The target is a maximum zone-centre phonon frequency without LO shift of 699 cm⁻¹ for Ba2TiPbO6 (Fm-3m), within 2 cm⁻¹. To find the biaxial strain in the (001) plane that gives it, runs with PBEsol in VASP were made. Only the following settings are available for the runs: 0, +1, +2 and +3 %.

The search begins at 0 %, which gives 733 cm⁻¹.

Because the opening run already used the outermost setting and came out too high, the search could move in one direction only. The next run used +2 %, with the result 706 cm⁻¹.

The last step went the right way but not far enough, so the next run is at +3 %, further on. It gives 700 cm⁻¹.

The target of 699 cm⁻¹ is met within the tolerance, and no further runs are needed.